Tuning the minimum direct gap of WSe2 (P6_3/mmc) by biaxial strain in the (0001) plane

Calculations with LDA in the unnamed code were used to determine at which biaxial strain in the (0001) plane the minimum direct gap of WSe2 (P6_3/mmc) came to 1.75 eV, within 0.01 eV. Runs could be performed only at -1, -0.5, 0, +0.5 and +1 %.

The search began at 0 %, which gave 1.61 eV. The value was too low. Since one run alone did not show which way to go, a second run followed at -0.5 %, giving 1.68 eV.

A linear estimate from the last two runs put the target at about -1.00 %, so the next run was made at the nearest available setting, -1 %. It gave 1.75 eV. That value was close enough to 1.75 eV, and no further runs were made. In total the search took three runs.